Among 15 crystals that contain magnesium, we seek one whose band gap is 6.859 eV, within 0.300 eV. Calculations with revPBE in FLEUR check the candidates one at a time. These calculations start from structures that were already relaxed with PBE.

The mean atomic mass of every candidate is already known. The table lists it.

| candidate | structure | mean atomic mass (u) |
|---|---|---|
| MgZn3O4 | Cm | 36 |
| Mg2TaAlO6 | Fm-3m | 35 |
| SrMgTaAlO6 | F-43m | 42 |
| MgCd2O3 | P-3m1 | 50 |
| MgF2 | rutile | 21 |
| YMgAuPb | F-43m | 129 |
| MgVPBr | P4/mmm | 47 |
| MgTiO3 | P4mm | 24 |
| CaMgF4 | I4_1md | 23 |
| BaMg2Bi2 | P-3m1 | 121 |
| MgSnN2 | P-4m2 | 43 |
| MgIn2Sn | Cmmm | 93 |
| Mg6ZnCdO8 | P4/mmm | 28 |
| BaMg2P2 | P-3m1 | 50 |
| MgAgF3 | cubic perovskite | 38 |

For crystals that contain magnesium, earlier results point one way. When the mean atomic mass is higher, the band gap is mostly smaller. That helps decide which candidate to try. We start with MgIn2Sn. The result is 0.000 eV. To bring the value up, we need a lower mean atomic mass. MgF2 has 21 u and gives 7.067 eV. The result is within the tolerance of the target value. This crystal is the answer.